For In2CS (R3m), the biaxial strain in the (0001) plane is changed until the in-plane stress comes to 1.50 GPa, within 0.30 GPa. Method: PET-OMat-S. Program: UPET 0.3.1. Runs are available only at -2, -1, +1 and +2 %.

The search starts at -2 %. The result is -3.45 GPa. So far the value is too low. The search moves to +1 % because more stretching needs more tensile stress. Result: 1.48 GPa. This meets the target of 1.50 GPa. No further runs.